The task is to find the biaxial strain in the (100) plane giving Al8Te2Se3S3 (Cm) a band gap of 1.19 eV, to within 0.01 eV. Runs are done with r2SCAN+D3(BJ) in GPAW. Calculations can be run at -2.25, -1.5, -0.75 and 0 % and at no other settings.

We start at 0 % and obtain 1.46 eV.

Result of the first run: too high, at the end of the range of settings. The search therefore continues on the one remaining side, with −1.5 %, which gives 1.33 eV.

The last step went the right way but not far enough, so the next run is at −2.25 %, further on. It gives 1.20 eV.

This is within tolerance of the target, so the search ends.